The volume per atom of NbN (WC type) depends on the pressure, and PET-OMat-S runs in UPET are used to find where it reaches 10.952 Å³, within 0.008 Å³. The set of permitted settings is limited to 0, 1.5, 3 and 4.5 GPa.

At 0 GPa, the first run yields 11.109 Å³. 1.5 GPa is chosen next because the value is too high and pressure lowers the volume per atom. The calculation returns 11.057 Å³. The last two runs define a straight line that meets the target at about 4.5 GPa. The nearest possible setting, 4.5 GPa, yields 10.956 Å³. With this result inside the tolerance, the workflow finishes after three runs.